The search looked for an effective hole mass of 0.5 mₑ, within 0.1 mₑ, among 12 crystals of three elements. Each candidate was calculated in turn in VASP 6.6.1 at the PBEsol level. Below, each candidate is listed with its minimum direct gap, taken from earlier calculations.

```
candidate  structure  minimum direct gap (eV)
NaLi4F5       I4/mmm                     7.84
Zn6Te5Se        P31m                     1.08
CsK3Se6           Cm                     0.94
CaCN2           R-3m                     4.27
K3AuGe4         Pmmn                     0.81
GaAlSb2           Pm                     0.39
ZrSiSe4     I4_1/amd                     0.92
TiGeO4         I-4m2                     2.63
Al3SbAs2       I-4m2                     1.10
Zn2HgS3          R3m                     0.67
Cu5Ag3O4          C2                     0.33
MgSb2O6     P4_2/mnm                     1.22
```

In earlier results for crystals of three elements, those with a larger minimum direct gap tended to have a larger effective hole mass. Candidates were chosen with this in mind.

For the first candidate, ZrSiSe4, the result was 0.8 mₑ. A candidate with a smaller minimum direct gap was needed because the result was too high. Cu5Ag3O4, with 0.33 eV, gave 0.4 mₑ. As this crystal met the target of 0.5 mₑ, it was taken as the result of the search.